For Al4SbAs2P (Pmm2), the strain along [100] under uniaxial stress is sought at which the volume per atom comes to 23.896 Å³ (within 0.010 Å³). Calculations with rSCAN in VASP were used for this. It should be kept in mind that calculations are possible at 0, +0.8, +1.6 and +2.4 % and at no other settings.

At 0 %, a value of 23.704 Å³ is obtained. The value so far is too low. Since stretching a crystal usually gives it more volume, the next run uses +1.6 %, which gives 23.896 Å³. That lies within the tolerance, and no further runs were needed.